Search among molybdenum vacancies for a target defect formation energy

The question was which of 10 molybdenum vacancies had a defect formation energy of 6.1 eV, within 0.1 eV. It was answered by PET-OMat-S+D3(BJ) calculations in UPET, one candidate after another. The maximum shift of a host atom of each candidate was known from earlier calculations and is listed below.

```json
[
  {"candidate": "WMoTeSe3", "crystal structure": "P3m1", "defect": "Mo vacancy (next to 6 Se), cell of 35 atoms", "max. shift of a host atom (Å)": 0.11},
  {"candidate": "Li2Mo6P3Cl3", "crystal structure": "Pm", "defect": "Mo vacancy (site 2 of 6), cell of 27 atoms", "max. shift of a host atom (Å)": 0.60},
  {"candidate": "Mo2TeSeS2", "crystal structure": "P3m1", "defect": "Mo vacancy (next to 6 S), cell of 23 atoms", "max. shift of a host atom (Å)": 0.06},
  {"candidate": "W2Mo2SeS7", "crystal structure": "P3m1", "defect": "Mo vacancy (site 1 of 2), cell of 35 atoms", "max. shift of a host atom (Å)": 0.08},
  {"candidate": "Mo4TeSeS6", "crystal structure": "Cm", "defect": "Mo vacancy (site 4 of 4), cell of 23 atoms", "max. shift of a host atom (Å)": 0.36},
  {"candidate": "Mo4Te3S5", "crystal structure": "P3m1", "defect": "Mo vacancy (site 1 of 4), cell of 35 atoms", "max. shift of a host atom (Å)": 0.18},
  {"candidate": "Mo2Se3S", "crystal structure": "Imm2", "defect": "Mo vacancy (next to 4 S and 2 Se), cell of 23 atoms", "max. shift of a host atom (Å)": 0.10},
  {"candidate": "WMoTe2Se2", "crystal structure": "P3m1", "defect": "Mo vacancy, cell of 23 atoms", "max. shift of a host atom (Å)": 0.16},
  {"candidate": "WMo3S8", "crystal structure": "Pmm2", "defect": "Mo vacancy (site 1 of 3), cell of 23 atoms", "max. shift of a host atom (Å)": 0.03},
  {"candidate": "Mo2TeSe3", "crystal structure": "P3m1", "defect": "Mo vacancy (next to 3 Se and 3 Te), cell of 23 atoms", "max. shift of a host atom (Å)": 0.13}
]
```

Earlier results for molybdenum vacancies showed that those with a larger maximum shift of a host atom mostly had a lower defect formation energy. This guided the choice of candidates.

The search began with the Mo vacancy in Mo2Se3S, whose defect formation energy came out as 5.9 eV.

This was too low, so a crystal with a smaller maximum shift of a host atom came next: the Mo vacancy in Mo2TeSeS2, with a maximum shift of a host atom of 0.06 Å. It gave 6.2 eV.

The search ended here, since this crystal was the one being looked for.